**Finding a target lattice parameter a among crystals of space group P6_3mc that contain selenium**

The task is to find a crystal with a lattice parameter a of 4.0951 Å, within 0.0300 Å. There are 12 crystals of space group P6_3mc that contain selenium to choose from. We calculate them one by one with LDA in CP2K 2026.2.

The table gives the known mean atomic mass of each candidate.

| candidate | mean atomic mass (u) |
|---|---|
| Al2SeS | 41.2 |
| MoSeS | 69.0 |
| ZnHgSe2 | 106.0 |
| In2TeSe | 109.1 |
| SnSe2 | 92.2 |
| Cd4HgSe5 | 104.5 |
| InSe | 96.9 |
| GaSe | 74.3 |
| MoTeSe | 100.8 |
| Ga2TeSe | 86.5 |
| AlSe | 53.0 |
| ZnSe | 72.2 |

Earlier results hold a useful hint for crystals of space group P6_3mc that contain selenium. Those with a higher mean atomic mass tend to have a larger lattice parameter a. So the mean atomic mass guides the search.

Our first choice is MoSeS. The calculated lattice parameter a is 3.1949 Å. The result is too low. A crystal with a higher mean atomic mass should help. We choose In2TeSe, at 109.1 u, and get 4.1313 Å. The straight line through the last two results reaches the target at a mean atomic mass of about 107.5 u, and ZnHgSe2 (106.0 u) is closest among those left. It gives 4.1085 Å. This crystal meets the target of 4.0951 Å. The search ends after three runs.